Tuning the bulk modulus of TaVC2 (P-6) by share of Ta replaced by Nb

The aim is the share of Ta replaced by Nb at which TaVC2 (P-6) has a bulk modulus of 258.2 GPa, within 0.4 GPa. Runs with PET-OMAD-S in UPET are used to find it. The available settings are limited to 0, 33.3, 66.7 and 100 %.

The first run, at 66.7 %, gives 255.7 GPa. Since the value is too low and its trend unknown, the next run goes to 100 % and gives 252.5 GPa. A straight line through the last two runs reaches the target at about 41 %. The nearest available setting, 33.3 %, gives 258.4 GPa. The value is close enough to the target, so no further run is needed. The search took three runs.